The search runs over 8 crystals of space group I-4m2 that contain carbon. The target bulk modulus is 191.0 GPa, within 3.0 GPa. One candidate at a time gets a PBEsol calculation in VASP 6.6.1.

First, the known values. Earlier calculations give each candidate's formation energy, as listed here.

| candidate | formation energy (eV/atom) |
|---|---|
| TaSi2C3 | 0.0789 |
| Si2SnC3 | 0.1643 |
| TiSi2C3 | −0.1050 |
| Si5C | 0.2262 |
| Si2PbC3 | 0.4443 |
| Si4SnC5 | 0.0076 |
| VWC | −0.2207 |
| WMoC | −0.0928 |

We can lean on earlier results for crystals of space group I-4m2 that contain carbon. In those, the bulk modulus is mostly lower where the formation energy is higher. So we pick candidates with that in mind.

The search begins with TiSi2C3. Its bulk modulus is 199.4 GPa. That is too high. So we want a crystal whose formation energy is higher. We take Si4SnC5, with a formation energy of 0.0076 eV/atom. It gives 201.3 GPa. The rule of thumb fails for Si4SnC5. Its result is further from the target. The formation energy is only part of the picture. Since the value exceeds the target, the next candidate should have a higher formation energy. This is Si2SnC3, at 0.1643 eV/atom, which yields 189.0 GPa. That is close enough to the target. This crystal is the one, and it took three runs to find.